# A target band gap among crystals of space group R3

One at a time, 14 crystals of space group R3 are calculated with WC in Quantum ESPRESSO 7.5 until one gives a band gap of 2.795 eV within 0.200 eV. Before the present calculations, each structure was relaxed with PBEsol.

Known values of mean atomic mass for all candidates are given in the following table.

```
candidate   mean atomic mass (u)
LaFe2RuO6                  44.77
ScFeBi2O6                  61.48
Hf2ZnCdO6                  63.08
Y3AlO6                     38.97
Li2NbAsO6                  27.77
ScAl2InS6                  40.61
HfFe2PbO6                  59.34
Fe2RuBiO6                  51.77
TiFe2BiO6                  46.45
NaLiNb2O6                  31.17
NaAgBi2O6                  64.48
Sc3InO6                    34.57
ScAl2InSe6                 68.76
ScGa2InO6                  39.52
```

Guided by earlier results for crystals of space group R3, in which a higher mean atomic mass mostly accompanies a smaller band gap, the search picks candidates accordingly.

For ScAl2InS6, the first candidate, the calculated band gap is 1.891 eV.

Next is Sc3InO6, whose mean atomic mass of 34.57 u is lower. Its result is 3.923 eV.

Next comes Y3AlO6, whose mean atomic mass of 38.97 u is closest to the linear estimate of 37.92 u. Its result is 4.583 eV.

For Y3AlO6, the value departs from the target despite the guidance from mean atomic mass. Other factors evidently matter, and the search goes on. A higher mean atomic mass is needed, and ScGa2InO6 (39.52 u) is calculated next, returning 2.752 eV.

Since this agrees with the target of 2.795 eV, the search ends with this crystal.